Using VASP with r2SCAN, the search determines the pressure at which the mean nearest-neighbour distance of HgTe (zinc blende) equals 2.72 Å, within a tolerance of 0.01 Å. Calculations are limited to a fixed set of settings, namely 0, 2, 4 and 8 GPa.

A first calculation at 0 GPa yields 2.85 Å. The value obtained so far is too high. Because pressure usually brings the atoms closer together, the search moves to 2 GPa, which gives 2.81 Å. A straight line through the last two runs reaches the target at about 6.5 GPa. The nearest available setting is 8 GPa, which gives 2.72 Å. With this, the target of 2.72 Å is met within the tolerance, and no further runs are needed.